At which strain along [111] under uniaxial stress does Y4MgZnS8 (F-43m) reach a volume per atom of 24.456 Å³, within 0.010 Å³? We determine this by MACE-MPA-0 calculations with MACE. Each run must use one of the settings -0.75, 0, +0.75 and +1.5 %. Other settings are not available.

We start at 0 % and obtain 24.484 Å³. Known from physics: stretching a crystal usually gives it more volume. With the current value too high, the search moves to -0.75 % and obtains 24.412 Å³. Between -0.75 % and 0 % there is no further setting to try. Their results bracket the target of 24.456 Å³, but neither lies within the tolerance, so the search stops here. We report 0 % as the closest, with 24.484 Å³, and note that a linear interpolation places the target at about -0.29 %.